## Search for a target maximum gap near the Fermi level among selenium-doped crystals

Among 11 selenium-doped crystals, one with a maximum gap near the Fermi level of 2.2 eV, to within 0.1 eV, is sought. Each candidate is calculated in turn with r2SCAN in the unnamed code.

Below is the change in volume per atom of each candidate, taken from earlier calculations.

| candidate | crystal structure | defect | change in volume (%) |
|---|---|---|---|
| Al4SbAsP2 | Pm | Se-doped, cell of 32 atoms | 0.105 |
| CuScO2 | P6_3/mmc | Se-doped, cell of 32 atoms | 1.983 |
| Sr2TaAlO6 | Fm-3m | Se-doped, cell of 40 atoms | 6.846 |
| Ga4In3As2P5 | Cm | Se-doped, cell of 28 atoms | 1.049 |
| Ga3In4AsP6 | Cm | Se-doped, cell of 28 atoms | 1.966 |
| CdTe | zinc blende | Se-doped, cell of 32 atoms | -1.221 |
| AlIn2As3 | P3m1 | Se-doped, cell of 48 atoms | 0.882 |
| ZnGeO3 | R3c | Se-doped, cell of 40 atoms | 5.209 |
| GeO2 | P4_2/mnm | Se-doped, cell of 48 atoms | 1.619 |
| Cs2RbF3 | Fmmm | Se-doped, −1.2% biaxial strain in the (110) plane, cell of 30 atoms | 2.484 |
| Ba2In2O5 | Ima2 | Se-doped, cell of 36 atoms | 4.428 |

The choice among selenium-doped crystals is guided by earlier results. Within selenium-doped crystals, a larger change in volume per atom mostly comes with a larger maximum gap near the Fermi level.

1. For Se-doped Al4SbAsP2, the first candidate, the maximum gap near the Fermi level comes out as 0.9 eV.
2. Since the value is below the target, Se-doped Cs2RbF3 is chosen for its larger change in volume per atom of 2.484 %. Its result is 3.5 eV.
3. Linear estimation places the target at a change in volume per atom near 1.295 %. Among the candidates left, Se-doped Ga4In3As2P5 lies nearest, at 1.049 %, and its result is 1.1 eV.
4. A straight line through the last two results puts the target at a change in volume per atom of about 1.707 %. Se-doped GeO2 comes nearest among those left, at 1.619 %, and gives 2.2 eV.

The target is met by Se-doped GeO2, at 2.2 eV, after four runs.